Which of 12 films with (111) faces comes to an ionisation energy of 3.59 eV, give or take 0.20 eV? To find out, r2SCAN calculations in VASP 6.6.1 are run for one candidate at a time. The geometries are taken from an earlier relaxation carried out with PBEsol. The table below lists the band gap for each candidate, taken from earlier calculations.

| candidate | crystal structure | film | band gap (eV) |
|---|---|---|---|
| Si3Cl(111) | – | 9 Å, H-capped, Cl at the surface | 1.155 |
| Cs2GeCl6(111) | Fm-3m | 17.7 Å | 2.700 |
| CaBrCl(111) | – | 8 Å, Br at the surface | 5.514 |
| Si(111) | diamond | 6.3 Å, H-capped | 1.646 |
| Mg2Si(111) | antifluorite | 18.3 Å | 0.645 |
| Cu2O(111) | Pn-3m | 9.8 Å | 0.744 |
| Ag8SeO3(111) | – | 11 Å, Se at the surface | 0.880 |
| Si3H(111) | – | 9 Å, H-capped, H at the surface | 1.339 |
| Si3F(111) | – | 9 Å, H-capped, F at the surface | 1.107 |
| Cs2TeI6(111) | Fm-3m | 20.1 Å | 1.571 |
| Sr3Cl2F4(111) | – | 10 Å, Cl at the surface | 5.966 |
| SrF2(111) | fluorite | 16.6 Å | 7.319 |

Among films with (111) faces, a larger band gap has generally gone together with a higher ionisation energy in earlier results, which helps to decide which candidate to try.

The first candidate is Si3F(111), with a calculated ionisation energy of 6.90 eV. Since the result lies above the target, the next candidate should have a smaller band gap. The crystal Mg2Si(111), with 0.645 eV, gives 3.33 eV. A linear estimate through the previous two points places the target at a band gap near 0.679 eV. Of the untried candidates, Cu2O(111) with 0.744 eV lies closest and comes out at 4.86 eV. The search ends here without a match. Taken together, the results so far and the rule that guided the search place the band gap of the wanted crystal between 0.645 eV and 0.744 eV, yet none of the untried candidates falls in that range. The closest value found was that of Mg2Si(111), at 3.33 eV.